Using VASP with PBEsol, we search for the biaxial strain in the (110) plane that brings the density of Ba2NbRuO6 (P4/mmm) to 7.175 g/cm³ within 0.020 g/cm³. The accessible settings are restricted to -1.5, 0, +1.5 and +3 %.

At +1.5 %, the result is 7.043 g/cm³. The result so far is too low. Given that stretching a crystal usually lowers its density, 0 % is run next and yields 7.178 g/cm³. This meets the target of 7.175 g/cm³ within tolerance, ending the search after two runs. By interpolation, the value 7.175 g/cm³ itself corresponds to about +0.03 %.